Here we're looking for the biaxial strain in the (0001) plane that gives V2Te3 (R-3) a density of states near the Fermi level of 1.03 states/eV per atom, within 0.01 states/eV per atom. The calculations are done with PBEsol in FLEUR. For the structures, we started from ones relaxed with PBE. The runs are limited to -2, -1, 0, +1 and +2 %, with nothing in between.

Starting at +2 %, we get 1.01 states/eV per atom. Too low on the first try, and that was at the end of the range, so there is nothing further in that direction. We go to 0 %, which comes out at 1.05 states/eV per atom. A straight line through the last two runs hits the target at about +1.0 %. The nearest setting we can use is +1 %, which gives 1.03 states/eV per atom. This is close enough to 1.03 states/eV per atom, within the tolerance, so the search is done after three runs.

Putting all of those runs in one place, in order, gives the following table.

```
strain (%),DOS within 0.2 eV of the Fermi level (states/eV per atom)
2,1.01
0,1.05
1,1.03
```